PET-MAD-S 1.6 calculations in UPET, one candidate at a time, are used to find which of 10 crystals that contain scandium has an elastic constant C44 of 151.49 GPa to within 5.00 GPa. The candidates and their formation energies, as found in earlier calculations, are as follows.

```
candidate,structure,formation energy (eV/atom)
LiY6Sc,P-6m2,0.096
ScInN2,R3m,-0.986
Sc2Ga,P6_3/mmc,-0.559
YSc2N3,P4/mmm,-2.076
YSc2InN4,R3m,-1.570
Y2Sc5N7,R-3m,-2.113
Sc3GaN4,R-3m,-1.713
ScIrAs,P-62m,-1.093
LaSc2S4I,P4/mmm,-2.079
Sc6VTe2,P-62m,-0.626
```

Earlier results for crystals that contain scandium show that those with a higher formation energy mostly have a lower elastic constant C44. This guides the choice of the next candidate. First candidate: YSc2N3, elastic constant C44 145.28 GPa. To bring the value up, Y2Sc5N7 is chosen for its lower formation energy (-2.113 eV/atom). Result: 149.34 GPa. The result is close enough to 151.49 GPa, and the search ends with this crystal.